I looked for the biaxial strain in the (001) plane at which the band gap of AlWO4 (C2/m) hits 3.236 eV (tolerance 0.005 eV), using r2SCAN0 in VASP 6.6.1. The crystal structures used here were relaxed with HSE06 first. Runs are only available at -1.2, 0, +1.2 and +2.4 %.

The first run, at 0 %, gives 3.313 eV. That is too high, and one run doesn't tell which way to go, so I tried -1.2 %: 3.341 eV.

A linear estimate from the last two runs points to about +3.3 %, so I ran the nearest setting, +2.4 %: 3.235 eV. That is close enough, so the search stops after three runs.

Every run above is in the table below, in the order it was made.

```
strain (%)  band gap (eV)
0                   3.313
-1.2                3.341
2.4                 3.235
```